Which of 12 crystals that contain potassium comes to a density of 5.094 g/cm³, within 0.100 g/cm³? Calculations with PBEsol in VASP 6.6.1, made one candidate at a time, answer this. Below, each candidate is listed with its mean atomic mass, which is already known.

| candidate | mean atomic mass (u) |
|---|---|
| CsK3Se6 (Cm) | 72 |
| CsKZnS2O6 (R3m) | 36 |
| K2AgCl3 (P-3m1) | 49 |
| K2HCl (P4/mmm) | 29 |
| K4ZnCd3O6 (P1) | 47 |
| KBr (zinc blende) | 60 |
| KLiHgTe2 (I-4m2) | 100 |
| CsKPtC2 (P2/c) | 78 |
| KIO4 (I4_1/a) | 38 |
| KEuAu2As2 (P-3m1) | 122 |
| RbK3Na4Se4 (P-43m) | 51 |
| KNaVF6 (F-43m) | 25 |

Earlier results for crystals that contain potassium show that those with a higher mean atomic mass mostly have a higher density, and I used this to guide the choice.

A first calculation for RbK3Na4Se4 gave 2.603 g/cm³. The value was too low. KLiHgTe2 has a higher mean atomic mass (100 u) and gave 5.553 g/cm³. The value was too high. CsK3Se6 has a lower mean atomic mass (72 u) and gave 3.878 g/cm³. To bring the value up, I chose CsKPtC2, whose mean atomic mass is higher at 78 u. Its result was 5.039 g/cm³. With this result inside the tolerance, this crystal is the one sought, found after four runs.